Which biaxial strain in the (110) plane gives MgIn (P4/mmm) a strain normal to the plane of 0.6 %, within 0.1 %? Runs with AM05 in SIESTA 5.4.2 settle the question. Calculations are available only at the following settings: -2, -1, +1 and +2 %.

The search begins at +2 %, with a result of -1.1 %. It is known that a crystal that is stretched in a plane usually gets thinner across it. As the value is too low, the search moves to -1 % and obtains 0.7 %. With this value inside the tolerance, the search is complete after two runs. By interpolation, the setting for exactly 0.6 % is about -0.83 %.